The task is to find the biaxial strain in the (001) plane at which LaTiAlPbO6 (P4_2/mmc) has a mean nearest-neighbour distance of 2.0336 Å, within 0.0020 Å. Each trial is a PET-MAD-S 1.6 calculation in UPET. It should be borne in mind that the computations are limited to -3, -2, -1 and 0 %.

A first calculation at -1 % yields 2.0632 Å.
As the current value is too high and stretching a crystal usually moves its atoms apart, the search moves to -3 %. This gives 2.0337 Å.
This is within the tolerance, so the search stops here.